Which of 9 crystals that contain barium has a minimum optical phonon frequency of 60.0 cm⁻¹, within 3.0 cm⁻¹? The minimum optical phonon frequency is computed one candidate at a time with SCAN in VASP. Each candidate's mean nearest-neighbour distance, from earlier calculations:

| candidate | structure | mean nearest-neighbour distance (Å) |
|---|---|---|
| BaSnO3 | cubic perovskite | 2.235 |
| BaZrO3 | cubic perovskite | 2.278 |
| Ba2ZrPbO6 | P4/mmm | 2.280 |
| BaTiO3 | R3m | 2.069 |
| BaTiS3 | R3m | 2.515 |
| Ba2TiPbO6 | Fm-3m | 2.185 |
| BaAlSiH | P3m1 | 2.142 |
| Ba3SeS2 | P-6m2 | 3.221 |
| Ba2ZrSnO6 | P4/mmm | 2.243 |

For crystals that contain barium, previous calculations show mean nearest-neighbour distance and minimum optical phonon frequency mostly moving in opposite directions: a larger mean nearest-neighbour distance, a lower minimum optical phonon frequency. The choice follows from that. First up: Ba2ZrSnO6, giving 83.6 cm⁻¹. Above the target. A larger mean nearest-neighbour distance is tried with BaTiS3 (2.515 Å), which gives 88.6 cm⁻¹. That went against the rule of thumb: BaTiS3 is further from the target, so more than the mean nearest-neighbour distance matters. Since the value is too high, the next candidate is Ba3SeS2, whose mean nearest-neighbour distance is larger (3.221 Å). Result: 61.9 cm⁻¹. So this one matches 60.0 cm⁻¹, and the search ends here.